### Films that contain sulfur: screening by electron affinity

This entry looks for an electron affinity of 3.547 eV, to within 0.080 eV, among 12 films that contain sulfur, calculating one candidate at a time with PBEsol in GPAW.

Previous calculations give these band gaps for the candidates.

| candidate | crystal structure | film | band gap (eV) |
|---|---|---|---|
| Si2CSO(010) | Cc | 9.3 Å | 2.00 |
| LiAlS2(11-20) | R3m | 9.4 Å | 2.01 |
| RbInS2(110) | I-42d | 10.4 Å | 2.05 |
| Ag2SO4(010) | Fddd | 5.7 Å | 1.42 |
| Mg2SeS(010) | Pmmn | 5.3 Å | 2.43 |
| Pb2TeS(010) | C2/m | 17.6 Å | 0.78 |
| Ge2TeS(010) | Cm | 8.0 Å | 0.73 |
| BaCaS2(11-20) | R-3m | 6.3 Å | 1.42 |
| CsLuS2(11-20) | P6_3/mmc | 3.9 Å | 2.89 |
| InTlS2(11-20) | P6_3/mmc | 3.8 Å | 1.98 |
| CdZnS2(11-20) | R3m | 5.9 Å | 2.02 |
| Mg3ZnS4(11-20) | P-6m2 | 10.6 Å | 2.09 |

Guiding the choice: in earlier results for films that contain sulfur, those with a larger band gap mostly had a smaller electron affinity.

1. The search starts with Ag2SO4(010), whose electron affinity comes out at 4.867 eV.
2. The result lies above the target, so the search moves to a larger band gap. Mg2SeS(010), at 2.43 eV, gives 2.889 eV.
3. The two most recent results, joined by a straight line, point to a band gap of roughly 2.09 eV. Mg3ZnS4(11-20), with 2.09 eV, is the nearest remaining candidate, and its calculation gave 3.530 eV.

That matches the target within tolerance, and the search ends with this crystal.